Control of the pressure to set the density of ZrHfPb2O6 (P4/mmm)

Calculations with MACE-MPA-0+D3(BJ) (MACE) are used to find the pressure that brings the density of ZrHfPb2O6 (P4/mmm) to 8.99 g/cm³, within 0.01 g/cm³. Calculations are available only at the following settings: 0, 2, 4 and 6 GPa.

An initial run at 4 GPa gives 9.19 g/cm³. It is known that pressure raises the density. As the value so far is too high, the search moves to 0 GPa, which gives 8.99 g/cm³. With this result inside the tolerance, the search concludes after two runs.